The question is which of 14 crystals that contain chlorine reaches a formation energy of -1.693 eV/atom, give or take 0.060 eV/atom. Each candidate gets its own PBE calculation in VASP 6.6.1.

The table below collects the mean nearest-neighbour distance of the candidates, as found in earlier calculations.

```
candidate    structure  mean nearest-neighbour distance (Å)
K2YAuCl6         Fm-3m                               2.8676
Al2GaCl9         P-3m1                               2.3508
CsAu3SbCl         P3m1                               2.7779
SrCdPCl           Pmm2                               2.6980
NaAgCl2         P4/mmm                               2.8121
Fe2PCl           P-4m2                               2.2673
NaZr2CoCl11       C2/m                               2.4943
AgCl              Cmcm                               2.7320
CsRb3Br2Cl2     I4/mmm                               3.4504
Na6BrCl5          Cmmm                               2.8380
Cs2LiCl3          Cmcm                               2.7858
Rb2PdCl4        P4/mmm                               2.6445
CaCdPCl           Pmm2                               2.6278
KCl           P6_3/mmc                               3.1146
```

For crystals that contain chlorine, a larger mean nearest-neighbour distance has mostly gone with a lower formation energy in earlier results, so that's a useful guide here. We begin with CsAu3SbCl and get a formation energy of -0.365 eV/atom. Too high. Next is CsRb3Br2Cl2, whose mean nearest-neighbour distance is larger at 3.4504 Å, and it gives -1.904 eV/atom. Since the result is below the target, we pick K2YAuCl6 with its smaller mean nearest-neighbour distance of 2.8676 Å. That gives -1.668 eV/atom. That's within the tolerance of the target, so we have found our crystal.